**Locating a chosen density of states near the Fermi level among crystals of space group P-62m that contain copper**

The goal is a crystal with a density of states near the Fermi level of 2.833 states/eV per atom, within 0.020 states/eV per atom. The candidates are 10 crystals of space group P-62m that contain copper. We compute them one after another with PBEsol in the unnamed plane-wave code.

Previous calculations provide the volume per atom for all candidates. The table below collects them.

```
candidate    volume per atom (Å³)
ScCuSi                     15.065
Zr3Al3Cu2Pt                16.626
ScCuGe                     15.707
Zr3Al3Cu2Rh                16.465
Zr3Al3NiCu2                15.963
TbInCu                     20.433
Cu2Si                      11.947
AlCu5                      11.733
Cu2Ge                      12.940
Zr3Al3Cu2Pd                16.578
```

In earlier results for crystals of space group P-62m that contain copper, a larger volume per atom usually accompanies a higher density of states near the Fermi level. Candidates are chosen with this in mind.

The first candidate is ScCuGe. Its density of states near the Fermi level comes out as 0.172 states/eV per atom. The result is too low. We therefore pick a crystal with a larger volume per atom: TbInCu, at 20.433 Å³. It gives 2.826 states/eV per atom. The search is complete after two runs, as this crystal meets the target within the tolerance.